Nb2C (CdI2 type): vary shear strain between [11-20] and [0001] until the Fermi velocity is 3.04 ×10⁵ m/s (tolerance 0.01 ×10⁵ m/s). Calculated with PBE using GPAW 26.7.0. Runs are available only at 0, +0.75, +1.5 and +2.25 %.

Start at 0 %. Result: 2.97 ×10⁵ m/s.

Result of the first run is below the target. That run already sat at the limit of the range, so the search can only move one way. +1.5 % gives 3.04 ×10⁵ m/s. The result is close enough to 3.04 ×10⁵ m/s. Search ends.